The question is at which strain along [110] under uniaxial stress the mean nearest-neighbour distance of Sc2AlGaN4 (I-4) reaches 1.9541 Å, within 0.0004 Å. I answer it with PBEsol calculations in the unnamed code. The set of settings I can compute is fixed to -3, -1.5, 0, +1.5 and +3 %, and no other setting can be checked.

Run 1 is at 0 %. It gives 1.9615 Å. So far the value is too high. It is known that stretching a crystal usually moves its atoms apart. I therefore choose −3 % as the next setting and obtain 1.9541 Å. This is within the tolerance, so I stop here.